Calculations with PET-OMAD-S in UPET determine which share of S replaced by Se brings the density of HgS (zinc blende) to 7.958 g/cm³, within 0.020 g/cm³. Only the settings 0, 25, 50, 75 and 100 % are accessible to the calculations.

Starting point: 25 %, with a result of 7.752 g/cm³. Below target. To find the direction, the next run is made at 75 %, which gives 7.963 g/cm³. The value is within the tolerance. The search ends. Between the runs, the interpolated setting for exactly 7.958 g/cm³ is about 73.8 %.